We are looking for a crystal among 10 crystals that contain tin with a formation energy of -0.702 eV/atom, give or take 0.080 eV/atom. Each candidate is calculated in turn with PBE+U in VASP 6.6.1.

The mean atomic mass is already known for every candidate, as listed below.

| candidate | structure | mean atomic mass (u) |
|---|---|---|
| Gd5SnPb3 | P6_3/mcm | 170 |
| RbFeSn3O8 | Cm | 48 |
| Eu5Ni6Sn14Pb4 | F-43m | 124 |
| Fe2SnF6 | P4_2/mnm | 38 |
| BaMn3Sn4O12 | Im-3 | 48 |
| K2Mn2Sn2O7 | P-31m | 41 |
| La2Mn2SnO9 | C2/m | 46 |
| Na2Cr2SnO6 | C2/m | 33 |
| CrSnO3 | P2_1/m | 44 |
| Eu3Pd6Sn5 | Pmmn | 121 |

In earlier results for crystals that contain tin, the crystals with a higher formation energy were mostly the ones with a higher mean atomic mass, so we use the mean atomic mass to guide the search.

We start with Na2Cr2SnO6, which gives -2.214 eV/atom. To bring the value up, we choose a crystal with a higher mean atomic mass, namely Eu3Pd6Sn5 (121 u). The result is -0.695 eV/atom. So this crystal matches within the tolerance, and the search stops here.